Find the biaxial strain in the (100) plane for which the strain normal to the plane of AgW6 (Fmmm) equals 0.7 %, within 0.1 %. The calculations use PBE and run in SIESTA. Calculations are available only at -1.6, -0.8, +0.8 and +1.6 %.

Start with +1.6 %. The calculation returns -1.3 %.

The value so far is too low. We know that a crystal that is stretched in a plane usually gets thinner across it. So the next setting is +0.8 %, on the side this points to. It gives -0.7 %.

By a linear estimate, the target is reached at about -1.07 %. We take -0.8 %, the nearest setting. The run gives 0.7 %.

This is within the tolerance, so the search ends.